### The ionisation energy of films that contain potassium and a search for a target value

The task is to find, among 15 films that contain potassium, a crystal whose ionisation energy is 3.212 eV to within 0.200 eV. I run HSE06@PBE calculations in GPAW 26.7.0 for one candidate after another. Before these calculations, I relaxed the crystal structures with r2SCAN. The table shows the band gap of the candidates, taken from earlier calculations.

| candidate | crystal structure | film | band gap (eV) |
|---|---|---|---|
| K4HfCS6(010) | Imm2 | 11.3 Å | 2.8 |
| KBiS2(11-20) | R-3m | 6.2 Å | 1.4 |
| KLuS2(11-20) | R-3m | 4.0 Å | 4.0 |
| KSeCN(010) | Pbcm | 13.4 Å | 4.6 |
| KHgSe(001) | C2/m | 7.2 Å | 1.5 |
| KYS2(11-20) | R-3m | 6.1 Å | 3.0 |
| KAuS(100) | Cmcm | 15.7 Å | 3.0 |
| K2S(111) | antifluorite | 8.5 Å | 2.9 |
| K2PtBr6(111) | Fm-3m | 18.3 Å | 2.2 |
| KSb2(010) | C2/m | 6.3 Å | 0.2 |
| KAgBr2(10-10) | P-3m1 | 7.3 Å | 3.6 |
| K2PtC2(11-20) | P-3m1 | 12.7 Å | 1.1 |
| KAlMo2O8(10-10) | P-3m1 | 9.7 Å | 2.1 |
| K2NaAlF6(110) | Fm-3m | 11.5 Å | 7.5 |
| KBrO3(11-20) | R3m | 5.9 Å | 6.1 |

Within films that contain potassium, the earlier data show that a larger band gap usually means a higher ionisation energy. This guides which crystal I look at next.

First I calculate KAgBr2(10-10), which gives 6.393 eV.

Too high, so the next candidate should have a smaller band gap. I pick KSb2(010), with 0.2 eV, which gives 2.511 eV.

Fitting a straight line through the two latest results, I estimate a band gap of about 0.8 eV. No remaining crystal is closer than K2PtC2(11-20), with 1.1 eV, which gives 3.234 eV.

This crystal meets the requirement, so no further candidates need to be checked.